Among 10 sulfur-doped crystals, we look for a change in volume per atom of 3.864 %, give or take 0.200 %. The candidates are calculated one after another using r2SCAN in the unnamed code.

For each candidate, the distance to the site's neighbours is known from earlier calculations and appears below.

```
candidate    crystal structure                     defect  mean distance to neighbours (Å)
Th2BrN2Cl               P2_1/m  S-doped, cell of 24 atoms                            3.514
ZnCd5Hg2Se8                 Cm  S-doped, cell of 32 atoms                            2.561
CaTa4O11                P6_322  S-doped, cell of 32 atoms                            2.449
Ba3SrTa2O9              P6_3/m  S-doped, cell of 30 atoms                            2.668
Ti4Bi2O11                 C2/m  S-doped, cell of 34 atoms                            2.354
TaP                     I4_1md  S-doped, cell of 36 atoms                            2.534
AuSnSb                   P2_13  S-doped, cell of 24 atoms                            2.697
Mg2GeO4                 spinel  S-doped, cell of 56 atoms                            2.094
MgAl2O4                 spinel  S-doped, cell of 56 atoms                            2.262
Ga4PN3                   P-43m  S-doped, cell of 32 atoms                            2.366
```

Among sulfur-doped crystals, a larger distance to the site's neighbours has mostly gone with a smaller change in volume per atom in earlier results, which helps us decide what to try.

1. Our first calculation is for S-doped Ba3SrTa2O9, and it gives a change in volume per atom of 1.797 %.
2. We need to go up, so we try a smaller distance to the site's neighbours: S-doped Ti4Bi2O11 at 2.354 Å, which gives 4.824 %.
3. Linear estimate from the last two results: a distance to the site's neighbours of about 2.454 Å. The nearest remaining candidate is S-doped CaTa4O11, with 2.449 Å, and it gives 1.879 %.
4. A linear estimate from the last two results points to a distance to the site's neighbours near 2.385 Å. Among those left, S-doped Ga4PN3 is closest with 2.366 Å, and its result is 3.735 %.

With this result within the tolerance, we have found our crystal after four runs in total.